This part looks for a crystal among 12 crystals of three elements whose formation energy is -2.441 eV/atom, with a tolerance of 0.090 eV/atom. Candidates are calculated one after the other with PBEsol, using GPAW 26.7.0. Each candidate's mean atomic mass is known in advance and appears in the table below.

```
candidate	mean atomic mass (u)
WGeO4 (Cmmm)	53.4
KYF4 (R-3m)	34.0
GaAuTe2 (I-42d)	130.5
CsScCl3 (cubic perovskite)	56.8
MgCuO2 (P4/mmm)	30.0
SnPb5S6 (C2/m)	112.3
CaV4O8 (R-3m)	28.6
MgZn5O6 (Cm)	37.3
In2Pd9Sn (P-3m1)	108.8
MnFeMo2 (P4/mmm)	75.7
LiInTe2 (R3m)	94.2
Al2BiP (R-3m)	73.5
```

For crystals of three elements, previous calculations suggest that a higher mean atomic mass usually goes together with a higher formation energy. The search made use of this trend.

The first candidate is MgCuO2, and its formation energy comes out as -1.317 eV/atom. Since the result is above the target, a crystal with a lower mean atomic mass is chosen next. This is CaV4O8, whose mean atomic mass is 28.6 u, and it gives -2.454 eV/atom. This is within the tolerance of the target, so this crystal is the one that was looked for.